The volume per atom of Bi3As5Te6 (Pm) as a function of share of Bi replaced by Sb

The aim was to find the share of Bi replaced by Sb at which the volume per atom of Bi3As5Te6 (Pm) came to 29.353 Å³, within 0.090 Å³. The runs used MACE-MPA-0 in MACE. Only a fixed set of settings was available for the simulations: 0, 33.3, 66.7 and 100 %.

The first run, at 0 %, gave 30.502 Å³. The first run had used the setting at one end of the range, and its value came out too high. That left only settings on one side, so the next run used 33.3 %, which gave 29.981 Å³.

A straight line through the last two runs reached the target at about 73 %. The nearest available setting was 66.7 %, which gave 29.301 Å³. This matched 29.353 Å³ closely enough, and the search was complete.